Among 12 crystals that contain germanium, one with a Young's modulus of 127.1 GPa within 10.0 GPa is the goal. We compute the Young's modulus candidate by candidate with r2SCAN in the unnamed plane-wave code. For each candidate, earlier calculations already provide the volume per atom. The following table summarises these values.

| candidate | structure | volume per atom (Å³) |
|---|---|---|
| TiRuGe | P4/nmm | 16.116 |
| Si3Ge3N8 | C2 | 10.380 |
| LiPd2Ge | Heusler | 13.680 |
| Sc2Au2GeSn | P-4m2 | 21.371 |
| ZrHfGe2O8 | I-4 | 10.404 |
| In2SiGeO7 | Cm | 12.453 |
| Hf3TaSiGe | Aem2 | 18.093 |
| GeSn5N8 | I-4 | 14.252 |
| TaGe | P6_3/mmc | 21.747 |
| Si3GeO8 | C2/m | 8.153 |
| MgZnGe2O6 | R3 | 9.784 |
| CdRe3Ge2 | P6/mmm | 17.873 |

Earlier results for crystals that contain germanium show that those with a larger volume per atom mostly have a lower Young's modulus, and this guides the choice of the next candidate.

For the first candidate, Hf3TaSiGe, the calculation gives 276.7 GPa.

Too high, so we pick a crystal with a larger volume per atom. The choice is TaGe, at 21.747 Å³, which gives 61.7 GPa.

A linear estimate calls for a volume per atom of about 20.636 Å³. The nearest candidate still untried is Sc2Au2GeSn, at 21.371 Å³, and its result is 126.2 GPa.

This crystal fits the target of 127.1 GPa, and the search concludes after three runs in total.